### Locating a target density among crystals that contain rhodium

Which of 14 crystals that contain rhodium has a density of 15.13 g/cm³, within 0.40 g/cm³, was determined by calculating the density of the candidates one by one with PET-OMAD-S in UPET 0.3.1. The following table gives the known mean atomic mass for each candidate.

| candidate | mean atomic mass (u) |
|---|---|
| AlRh (P3m1) | 64.9 |
| Cu3Rh (Cmmm) | 73.4 |
| AuRhPb4 (I422) | 188.1 |
| TiRhSb (half-Heusler) | 90.8 |
| NbAlRh2 (P4/mmm) | 81.4 |
| Na2LiRh3O6 (C2/m) | 38.1 |
| Rh3Ir (Cu3Au type) | 125.2 |
| LiPdRhBi (F-43m) | 106.3 |
| HfRhGe (P-62m) | 118.0 |
| Al2Cu5Rh (R-3m) | 59.3 |
| Li2AlRh (F-43m) | 35.9 |
| LaRh2Si2 (I4/mmm) | 80.2 |
| RhRu3 (Cu3Au type) | 101.5 |
| AuRh (P4/mmm) | 149.9 |

The choice of the next candidate was based on earlier results for crystals that contain rhodium, according to which a higher mean atomic mass is mostly accompanied by a higher density.

1. The calculation for AuRh, chosen as the first candidate, yielded 16.45 g/cm³.
2. As the value was too high, Rh3Ir was taken next because of its lower mean atomic mass of 125.2 u. A value of 15.26 g/cm³ was obtained.

Since this result lies within the tolerance, the search was concluded with this crystal.